Shear strain between [0001] and [1-100] as a means of setting the mean nearest-neighbour distance of K4ZnP2 (R-3m)

Calculations with SCAN in VASP are used to locate the shear strain between [0001] and [1-100] at which the mean nearest-neighbour distance of K4ZnP2 (R-3m) reaches 2.815 Å to within 0.001 Å. Runs are limited to 0, +1.5, +3 and +4.5 %, and no intermediate settings are available.

Starting at 0 %, we obtain 2.819 Å.

A value that is too high at the outermost setting leaves only one direction for the search. The next run therefore used +1.5 %, and the value obtained was 2.815 Å. The target value is thus reached within the tolerance, and the search ends at this point.